The task is to find, among 10 crystals of space group I-4m2, a crystal with a minimum direct gap of 4.1 eV, within 0.1 eV. Candidates are calculated one after another with HSE06 in VASP. The calculations use structures that had previously been relaxed with r2SCAN.

The candidates and their known mean atomic mass are as follows.

| candidate | mean atomic mass (u) |
|---|---|
| TiSiO4 | 23.32 |
| Al2GaAsP2 | 43.43 |
| Al2InAs2N | 55.44 |
| Al3Ga2Sb5 | 82.92 |
| Y2H2C | 38.37 |
| HfTiO4 | 48.39 |
| Sc2H2C | 20.79 |
| AlIn4Sb5 | 109.51 |
| Ga3SbAs2 | 80.13 |
| MgCd4Se5 | 86.88 |

In earlier results for crystals of space group I-4m2, the mean atomic mass and the minimum direct gap mostly move in opposite directions: a higher mean atomic mass goes with a smaller minimum direct gap. This is used to select the next candidate.

The first candidate is AlIn4Sb5, and its minimum direct gap comes out as 0.6 eV. Too low. We move to a lower mean atomic mass and take TiSiO4, whose mean atomic mass is 23.32 u. The result is 4.0 eV. This crystal is therefore the one that was sought, and the search ends here.